Finding the strain along [1-100] under uniaxial stress that sets the volume per atom of MoS2 (P6_3/mmc)

The target is a volume per atom of 17.39 Å³ for MoS2 (P6_3/mmc), with a tolerance of 0.01 Å³. The strain along [1-100] under uniaxial stress is varied, and each setting is calculated with PBE+D3(BJ) in the unnamed code. Only the values 0, +0.75, +1.5 and +2.25 % can be sampled in the calculations.

The starting point is 0 %. It gives 17.31 Å³. The value so far is too low. We know that stretching a crystal usually gives it more volume. The next run therefore used +1.5 %. It gave 17.47 Å³. From a straight line through the last two points, the target lies at about +0.75 %. The run at +0.75 % gives 17.39 Å³. The value is within the tolerance. No further runs are needed. The search took three runs.